My question here is simple: what biaxial strain in the (0001) plane brings the band gap of W2TeSe3 (P3m1) to 0.71 eV, give or take 0.01 eV? To find out, I ran optB88-vdW calculations in CP2K 2026.2. Only the following settings could be computed: -0.5, 0, +0.5 and +1 %.

The first calculation, at 0 %, comes out at 0.80 eV. The result is too high, and I do not yet know which way to turn. At +1 %, I get 0.63 eV. Fitting a straight line to the last two runs points to about +0.53 %. The nearest setting, +0.5 %, gives 0.71 eV. This falls within the tolerance, and I stopped there.